The task is to find the pressure at which Cu3Pt (Cu3Au type) has a change in volume per atom of -1.571 %, allowing a deviation of 0.200 %. To do so, we perform calculations with PBEsol in the unnamed code. Only the settings 3, 6, 9 and 12 GPa are available for the calculations.

The first run, at 9 GPa, gives -4.013 %. The value is below the target, but one run alone does not show which way to move. A second run at 3 GPa yields -1.435 %. This lies within the tolerance, and we stop the search at this point.